## Worked example: a target minimum direct gap among crystals that contain germanium

Task: search 13 crystals that contain germanium for a minimum direct gap of 6.2 eV within 0.2 eV, running PBE0@PBE in GPAW 26.7.0 for one candidate at a time. The structures had been relaxed beforehand with a different method, PBEsol. The mean atomic mass of each candidate is already known:

\begin{tabular}{lrr}
\hline
candidate & structure & mean atomic mass (u) \\
\hline
Si3Ge & R3m & 39 \\
SiGe & P3m1 & 50 \\
Si14GeSn & P-42m & 37 \\
Si2GeC3 & I-4m2 & 27 \\
Si2GeO6 & C2 & 25 \\
Ge3N4 & Fd-3m & 39 \\
Si3Ge & P2/m & 39 \\
SiGe5N8 & R-3m & 36 \\
GeSn3O8 & C2/m & 46 \\
SiGe & Cc & 50 \\
Zr2GePbO6 & P4/mmm & 56 \\
Li8GeO6 & P6\_3cm & 15 \\
ZrSi2GeO8 & P3m1 & 29 \\
\hline
\end{tabular}

Earlier results for crystals that contain germanium show mean atomic mass and minimum direct gap mostly moving in opposite directions: a higher mean atomic mass, a smaller minimum direct gap. The next candidate is chosen accordingly.

1. We start with Si14GeSn: 1.5 eV.
2. The result is below the target, so we move to a lower mean atomic mass and take Li8GeO6, at 15 u. Result: 6.2 eV.

Its value matches 6.2 eV within the tolerance, so this is the crystal looked for.